The task is to find the biaxial strain in the (010) plane at which WMo3S8 (Imm2) has a minimum direct gap of 1.427 eV, within 0.005 eV. The runs use PBE+D3(BJ) in VASP. Only the following settings are available: -1.5, -1, -0.5 and 0 %.

The search begins at 0 %, with a result of 1.493 eV. A value that is too high at an end setting leaves one direction open. The search takes that direction. -1 % gives 1.429 eV. The result is close enough to the target 1.427 eV. No further run is needed.